We are looking for a crystal among 8 crystals of space group Amm2 that contain germanium whose electron–phonon coupling constant is 0.279, to within 0.007. Each candidate is calculated with PBEsol in the unnamed code, one after the other. Earlier calculations already give the Drude plasma energy for every candidate. These values are collected here.

```
candidate  Drude plasma energy (eV)
V2Si3Ge                       4.685
Ta2Si3Ge                      5.608
La2SiGe                       3.305
VWSi2Ge2                      3.731
WMoSi2Ge2                     2.432
W2Si3Ge                       2.745
Mo2Si3Ge                      2.345
TaWSi2Ge2                     4.369
```

Among crystals of space group Amm2 that contain germanium, a higher Drude plasma energy has mostly gone together with a larger electron–phonon coupling constant in earlier results. That trend helps decide which candidate to try next. Our first calculation was for V2Si3Ge. Its electron–phonon coupling constant is 0.230. The result is below the target, which points to a crystal with a higher Drude plasma energy. Next is Ta2Si3Ge (5.608 eV), giving 0.276. This is within the tolerance, so this crystal is the one sought.